Search among crystals of 5 elements for a target formation energy

Task: find which of 9 crystals of 5 elements had a formation energy of -3.014 eV/atom, within 0.090 eV/atom. The formation energy was calculated with MACE-MPA-0 in MACE 0.3.16, one candidate at a time. The volume per atom of each candidate was already known from earlier calculations:

```
candidate	volume per atom (Å³)
CoNiPd2Si2Ge2 (Pm)	14.11
ZrHfTiPb3O9 (P3m1)	14.26
BaNaTiBiO6 (F-43m)	13.88
LaHfAlPbO6 (F-43m)	12.62
BaTiSnPbO6 (Pm)	13.87
Ge2BiSbTe2Se3 (Cm)	30.24
Al3B3SbP2N3 (P31m)	12.75
SrTiSnPbO6 (P4_2/mmc)	13.12
PdPtIr2Si2Ge2 (Pm)	15.48
```

Earlier results for crystals of 5 elements showed that those with a larger volume per atom mostly had a higher formation energy. This guided the choice of candidates.

1. First candidate: CoNiPd2Si2Ge2. Its formation energy came out as -0.385 eV/atom.
2. The last result was above the target. Next was LaHfAlPbO6, chosen for its smaller volume per atom of 12.62 Å³, and it gave -3.022 eV/atom.

The value fell within the tolerance, so the search ended with this crystal.